**Required pressure for a given lattice parameter c of Li2TiWO6 (R3)**

I need the pressure at which Li2TiWO6 (R3) has a lattice parameter c of 13.8845 Å, with a tolerance of 0.0300 Å. To find it I ran PBE calculations in GPAW at several settings. Runs are available only at 0, 3, 6 and 9 GPa.

Starting point: 0 GPa, with a result of 14.3945 Å. The value so far is too high. Since pressure usually shortens the lattice parameters, I moved to 3 GPa, which gave 14.1201 Å. A straight line through the last two runs reaches the target at about 5.6 GPa. The nearest available setting is 6 GPa, which gives 13.8984 Å. That is within tolerance, so I stopped there.